**Effective hole mass of crystals that contain scandium: search for a target value**

The effective hole mass was to come to 0.585 mₑ, within 0.050 mₑ, for one of 11 crystals that contain scandium. The candidates were calculated singly with revTPSS in VASP 6.6.1. These calculations used structures relaxed previously with PBEsol. Each candidate's band gap, known from previous calculations, is shown in the table below.

| candidate | band gap (eV) |
|---|---|
| Sc2AsN (Cm) | 1.05 |
| YSc2GaN4 (Cm) | 0.56 |
| Sc3GaIn2N6 (P3m1) | 0.72 |
| YScAl3N5 (Cm) | 1.41 |
| YSc3AlN5 (Cm) | 0.33 |
| ScH2F (P4/mmm) | 2.77 |
| LaSc3B4O12 (R32) | 4.66 |
| ScAl2GaN4 (Pm) | 2.98 |
| Sc2AlIn3N6 (Amm2) | 1.25 |
| LaScBe2O5 (Cc) | 4.36 |
| Y2ScAlGa4N8 (P3m1) | 1.78 |

The candidates were ordered using earlier results for crystals that contain scandium: in those, a larger band gap mostly meant a larger effective hole mass.

The search began with ScH2F, which gave 0.718 mₑ.

Since the value exceeded the target, Y2ScAlGa4N8, with its smaller band gap of 1.78 eV, was taken next, giving 1.099 mₑ.

With Y2ScAlGa4N8, the result moved away from the target despite its band gap. The rule of thumb did not hold here, and the search went on. Since the value exceeded the target, Sc3GaIn2N6, with its smaller band gap of 0.72 eV, was taken next, giving 0.446 mₑ.

Drawing a straight line through the last two results gave a band gap of about 0.95 eV. Sc2AsN, at 1.05 eV, was closest among those left and gave 0.495 mₑ.

By a straight line through the last two points, the target lay at a band gap of about 1.66 eV. Among the remaining candidates YScAl3N5 was nearest (1.41 eV) and gave 0.559 mₑ.

This one fell within the tolerance and was taken as the result of the search for 0.585 mₑ.